The strain along [0001] under uniaxial stress at which the mean nearest-neighbour distance of Ni2Ir3RuSi3 (P3m1) reaches 2.3420 Å, within 0.0005 Å, is sought here by calculations with PBEsol in VASP. The settings considered here are restricted to -3, -2, -1 and 0 %.

At 0 %, a value of 2.3522 Å is obtained. It is known that stretching a crystal usually moves its atoms apart. With the current value too high, the calculation was therefore repeated at -1 %, which yielded 2.3481 Å. Although the value moved toward the target, it did not reach it, and the search is continued at -2 %, which gives 2.3449 Å. A linear estimate from the last two runs places the target near -2.9 %. The closest setting available is -3 %, and it yields 2.3420 Å. With this value, the target of 2.3420 Å is met within the tolerance, so the search was ended after four runs.